# Search among crystals that contain aluminium for a target effective hole mass

The task is to find which of 10 crystals that contain aluminium has an effective hole mass of 0.280 mₑ, to within 0.030 mₑ. The effective hole mass is calculated for one candidate at a time with PW91 in VASP. The band gap of each candidate is known from earlier calculations and is listed below.

```
candidate         structure  band gap (eV)
ScAlN2                P-4m2            2.2
AlGa2As3              I-4m2            0.6
InAlN2                P-4m2            1.0
Al3In2Sb5               R3m            0.3
ScAlO3               P4/mbm            2.2
ScAlO3     cubic perovskite            1.4
AlGa3SbP3              Pmm2            0.5
Al2AsP                  R3m            1.4
ScAlO3                 C2/c            3.9
Al2O3                   R3m            4.1
```

Earlier results for crystals that contain aluminium show that those with a larger band gap mostly have a larger effective hole mass. This guides the choice of candidates.

We began with ScAlO3 (C2/c), which gives 0.945 mₑ. The value exceeds the target. We therefore moved to ScAlN2, whose band gap is smaller at 2.2 eV, and obtained 1.931 mₑ. Contrary to the rule of thumb, ScAlN2 took the value further from the target, which shows that more than the band gap is involved. Being too high, this points towards a smaller band gap. The candidate Al3In2Sb5, with a band gap of 0.3 eV, gives 0.071 mₑ. The last two results, joined by a straight line, point to a band gap of about 0.5 eV. AlGa3SbP3, with 0.5 eV, is the closest remaining candidate and gives 0.298 mₑ. The result lies within tolerance of the target of 0.280 mₑ, so the search closes with this crystal.